Finding the pressure that gives GeC (P3m1) a chosen lattice parameter c

At what pressure does the lattice parameter c of GeC (P3m1) reach 12.8756 Å, to within 0.0200 Å? We answer this with PBEsol calculations in GPAW 26.7.0. Since calculations could be done at 0, 5, 10 and 20 GPa only, the question must be answered among these values.

The search opens with a run at 0 GPa, which gives 13.2415 Å.

At present the result is too high. We know that pressure usually shortens the lattice parameters, and this points towards 10 GPa. That setting gives 13.0366 Å.

A linear estimate based on the last two results gives about 17.9 GPa. The closest setting available is 20 GPa, and there the result is 12.8681 Å.

We have thus reached 12.8756 Å within the tolerance, and the search finishes here.